# Searching crystals of space group P6_3mc for a target band gap

Using VASP at the r2SCAN level, we looked for a crystal among 12 crystals of space group P6_3mc whose band gap is 1.4 eV, within 0.1 eV, one calculation at a time. Before the calculations, the structures were relaxed using PBE. Each candidate's mean atomic mass, already known, is given below.

```
candidate,mean atomic mass (u)
AlGa2N3,35
TiCuSn,77
HfTaC2,96
ZnS,49
AlGa2As3,65
AlGa2P3,43
Be2HgS3,52
LuAuGe,148
Mg2HgS3,58
AlGa2Bi3,132
AlGa2Sb3,89
Mg6SiO8,20
```

Earlier results for crystals of space group P6_3mc suggest that the band gap is mostly smaller where the mean atomic mass is higher, and the search uses this as a guide.

1. The search starts with TiCuSn, giving 0.0 eV.
2. Since the value falls short, we chose AlGa2N3, with a lower mean atomic mass of 35 u, and obtained 2.8 eV.
3. A straight line through the last two results puts the target at a mean atomic mass of about 56 u. Of those left, Mg2HgS3 comes nearest (58 u), and it gives 1.5 eV.

That identifies the crystal sought, and no further candidates are needed.